Dependence of the density of Ba2ScNbO6 (P4/mmm) on biaxial strain in the (001) plane

The question is which biaxial strain in the (001) plane gives Ba2ScNbO6 (P4/mmm) a density of 5.93 g/cm³, allowing 0.01 g/cm³. It is settled by r2SCAN calculations in VASP. The data cover the settings -1.6, -0.8, 0, +0.8 and +1.6 % and no others.

Starting at +1.6 % yields 5.87 g/cm³. At this point the value is too low. From physics, stretching a crystal usually lowers its density, so +0.8 % comes next, with a result of 5.94 g/cm³. With that, the result lies within the tolerance, and the search stops after two runs. Interpolation between the runs places an exact 5.93 g/cm³ at roughly +0.914 %.